The question is which biaxial strain in the (0001) plane gives Ta4NbC5 (R-3m) a volume per atom of 11.603 Å³, with a tolerance of 0.010 Å³. SevenNet-0 calculations in SevenNet 0.13.0 settle it. Only the settings 0, +1, +2 and +3 % are available for calculation, and no values in between can be run.

Starting at 0 %, the result is 11.303 Å³.

It is known that stretching a crystal usually gives it more volume. Because the current value is too low, the next run used +2 % and obtained 11.495 Å³.

By a straight line through the last two runs, the target lies at about +3.1 %. Taking the nearest setting, +3 %, the result is 11.597 Å³.

This is within the tolerance. The search is complete after three runs.